# Finding the pressure at which ZnCu (CsCl type) reached a chosen volume per atom

The task was to find the pressure that brought the volume per atom of ZnCu (CsCl type) to 12.36 Å³, within 0.05 Å³. Each run was a PBE calculation done in VASP. We could only run calculations at 0, 2.5, 5, 7.5 and 10 GPa, so we limited the search to these settings.

As a starting point we chose 0 GPa. The result was 13.09 Å³. At this point the value was too high. We knew that pressure lowers the volume per atom, so we chose 5 GPa as the next setting, on the side that this pointed to. It gave 12.58 Å³. A straight line through the last two runs reached the target at about 7.2 GPa. The nearest setting available was 7.5 GPa, which gave 12.36 Å³. Since this was close enough to the target of 12.36 Å³, no further runs were needed.

The runs described so far are gathered in the following table, in the order in which they were done.

```
pressure (GPa)  volume per atom (Å³)
0                              13.09
5                              12.58
7.5                            12.36
```